At which pressure does the lattice parameter a of NaBiS2 (P4/mmm) reach 4.0814 Å, within 0.0050 Å? Calculations with PW91 in GPAW answer this. Only the settings 0, 1, 2, 3 and 4 GPa are available for the runs, so the answer has to be one of these.

We start at 0 GPa. The result is 4.0933 Å. It is known that pressure usually shortens the lattice parameters. Since the value so far is too high, this points the search toward 1 GPa, and that setting gives 4.0670 Å. Between the neighbouring settings 0 GPa and 1 GPa the result passes the target of 4.0814 Å, but neither of them lands within the tolerance. Of the two, 0 GPa comes closest, giving 4.0933 Å. Drawing a straight line between the two results, the target would be reached at about 0.5 GPa.